The question is what biaxial strain in the (0001) plane brings the mean nearest-neighbour distance of SiC (P6_3mc) to 1.887 Å, give or take 0.002 Å. It is settled by Tersoff calculations in LAMMPS. The choice is restricted to -2.4, -1.6, -0.8 and 0 %.

First run at −1.6 %: the result is 1.866 Å.

0 % is tried next because the value so far is too low and stretching a crystal usually moves its atoms apart. The result is 1.888 Å.

This is close enough, and the search ends.